### Choice of biaxial strain in the (001) plane for a target in-plane stress in ZnCd3S4 (P-43m)

This entry determines, by PET-OMat-S calculations in UPET, the biaxial strain in the (001) plane at which ZnCd3S4 (P-43m) attains an in-plane stress of 0.32 GPa within 0.06 GPa. Only the settings -1, -0.5, +0.5 and +1 % are open to calculation.

I start at −1 % and obtain −0.60 GPa. So far the result is too low. It is known that more stretching needs more tensile stress. This points me to +0.5 %, and that run gives 0.29 GPa. This meets the target of 0.32 GPa within the tolerance, so no further run is needed.